The aim of this part of the work was to locate the strain along [11-20] under uniaxial stress for which the volume per atom of Hg6TeSeS4 (P3m1) equals 27.45 Å³ within a tolerance of 0.01 Å³. The calculations were carried out with PBEsol in VASP 6.6.1. Since runs are possible only at -3, -2, -1 and 0 %, the answer is restricted to these values.

The search started from 0 %, which gives a value of 27.52 Å³. It is known that stretching a crystal usually gives it more volume. As the current result was too high, this pointed to -1 % as the next setting, and the run there gave 27.45 Å³. This is close enough to the target of 27.45 Å³ to fall within the tolerance, which ended the search.